We sought the biaxial strain in the (001) plane at which the volume per atom of YVAs2 (P4/mmm) reaches 22.2 Å³, within 0.1 Å³, using MACE-MPA-0 calculations in MACE. Within this study, runs can be made at -3, -1.5, 0, +1.5 and +3 % and at no other setting.

Starting from −1.5 %, we obtain 20.4 Å³. At this stage the result was too low. It is known that stretching a crystal usually gives it more volume, so +1.5 % was chosen next, giving 21.6 Å³. From a straight line through the two most recent points, the target lies at roughly +3.0 %. At +3 %, the closest setting available, we obtain 22.2 Å³. This lies within the tolerance, and the search for 22.2 Å³ ended after three runs.